Using r2SCAN in the unnamed plane-wave code, we look for the biaxial strain in the plane normal to [001] at which the volume per atom of HgSe (zinc blende) equals 29.08 Å³ to within 0.03 Å³. Keep in mind that calculations are available only at -3.14, -2.8, -2.08, -0.98, 0, +0.48 and +1.77 %, so the answer has to be one of these settings.

The first run, at 0 %, gives 29.56 Å³. So far the result is too high. Recall that stretching a crystal usually gives it more volume. Following that, we try -2.08 % next and obtain 29.22 Å³. Drawing a straight line through the last two results, we expect the target at about -2.94 %. The nearest setting we can use is -2.8 %, and it gives 29.09 Å³. The result lies within the tolerance, and we are done.